### Finding the biaxial strain in the (001) plane that gives NbWMo2 (P2/m) a chosen in-plane stress

For NbWMo2 (P2/m), we search for the biaxial strain in the (001) plane at which the in-plane stress equals -6.64 GPa within 0.80 GPa. All runs use PBE in VASP. Runs are possible at -2, -1, +1 and +2 %, and at no other setting.

The search begins at -1 %, which gives -3.92 GPa. The current result is too high. We use the fact that more stretching needs more tensile stress and choose -2 % as the next setting. This run gives -8.12 GPa. The search ends without a match. Settings -2 % and -1 % lie next to each other and enclose the target -6.64 GPa, yet both miss the tolerance. We report -2 % as the closest, at -8.12 GPa, and estimate by linear interpolation that the target corresponds to about -1.6 %.